The task is to find, among 15 crystals that contain manganese, a crystal whose maximum atomic spin moment is 4.17 μB, to within 0.08 μB. Each candidate is calculated in turn with HSE06 in the unnamed code. Each candidate's mean nearest-neighbour distance has been calculated before, and the values are summarised below.

| candidate | mean nearest-neighbour distance (Å) |
|---|---|
| MnIr (P4/mmm) | 2.7085 |
| MnCd3Te4 (P-43m) | 2.7969 |
| Mn3CdTe4 (P-43m) | 2.7838 |
| MnCuO2 (I4_122) | 1.9384 |
| MnCd4Te4Se (R3m) | 2.7644 |
| MnCdTe2 (P-4m2) | 2.7894 |
| BaMnF6 (Fm-3m) | 1.8992 |
| MnCu3Se2S2 (Cmm2) | 2.2748 |
| Sr4MnCuO6 (C2/m) | 2.0745 |
| MnCoF6 (R-3) | 1.8329 |
| MnCoAuGe (F-43m) | 2.7190 |
| MnTe (zinc blende) | 2.7795 |
| KNaMnCl6 (P312) | 2.4402 |
| La2MgMnO6 (R-3) | 2.0080 |
| MnCo5Pt2 (I4/mmm) | 2.6517 |

Since earlier results for crystals that contain manganese show that a larger mean nearest-neighbour distance mostly goes with a larger maximum atomic spin moment, we can use the mean nearest-neighbour distance to guide the choice.

1. The search starts with MnTe, which gives 4.72 μB.
2. This is too high, so a crystal with a smaller mean nearest-neighbour distance comes next: KNaMnCl6, with 2.4402 Å. It gives 3.24 μB.
3. A linear estimate from the two most recent results suggests a mean nearest-neighbour distance of roughly 2.6534 Å. The closest candidate left is MnCo5Pt2, at 2.6517 Å, which yields 4.08 μB.
4. A straight line through the last two results puts the target at a mean nearest-neighbour distance of about 2.6744 Å. Of the remaining candidates, MnIr comes nearest, with 2.7085 Å, and gives 4.19 μB.

That is close enough to 4.17 μB, and the search ends with this crystal.